Goal: find the strain along [001] under uniaxial stress at which NbCoCu (Imma) has a density of 8.89 g/cm³, give or take 0.01 g/cm³. Method: PET-OMat-S in UPET. Calculations were possible at -2.4, -1.2, 0, +1.2 and +2.4 %, and at no other settings.

First run at 0 %: 8.96 g/cm³. The value so far is too high. Since stretching a crystal usually lowers its density, the next run goes to +1.2 %, which gives 8.93 g/cm³. Drawing a straight line through the last two results puts the target near +2.8 %. I ran the nearest setting, +2.4 %, and got 8.89 g/cm³. This one is inside the tolerance, and the search ends with three runs.